## Status of the search among crystals that contain phosphorus for a wanted minimum direct gap

I have 8 crystals that contain phosphorus to choose from, and I want one with a minimum direct gap of 3.9 eV within 0.1 eV. I compute the minimum direct gap for one candidate at a time, with WC in GPAW 26.7.0. All structures were relaxed beforehand with r2SCAN, and I kept them fixed for the calculations reported here. Here is the mean atomic mass of every candidate, known in advance.

| candidate | mean atomic mass (u) |
|---|---|
| MgSiP2 (I-42d) | 29 |
| AlIn2SbP2 (Imm2) | 73 |
| GaInAsP (R3m) | 73 |
| B3PN2 (Imm2) | 15 |
| Nb2VPO10 (Pm) | 31 |
| MgGeP2 (I-42d) | 40 |
| Al6As5P (Cm) | 47 |
| Li14P2N6O3 (P-3) | 12 |

Earlier results for crystals that contain phosphorus show that those with a higher mean atomic mass mostly have a smaller minimum direct gap, and I used this to guide my choice.

Starting with B3PN2, I get 0.7 eV for the minimum direct gap. Since the result is too low, I moved to Li14P2N6O3, whose mean atomic mass is lower at 12 u. The result is 4.0 eV. This is the crystal I was looking for, so the search ends after two runs.